The share of Cr replaced by Pt needed for a target net spin moment per atom in CrSe2 (single layer)

Goal: find the share of Cr replaced by Pt that brings the net spin moment per atom of CrSe2 (single layer) to 0.188 μB, give or take 0.030 μB. Method: PBE, code: SIESTA. The setup allows runs at 0, 25, 50 and 75 % and at nothing in between.

Our first setting is 25 %. It gives 0.576 μB. We are above the target and do not yet know which way to move. So the next run is at 50 %, which gives 0.395 μB. A straight line through the last two runs reaches the target at about 79 %. The nearest setting we can use is 75 %, and it gives 0.190 μB. The result lies within the tolerance, and we stop the search at this point.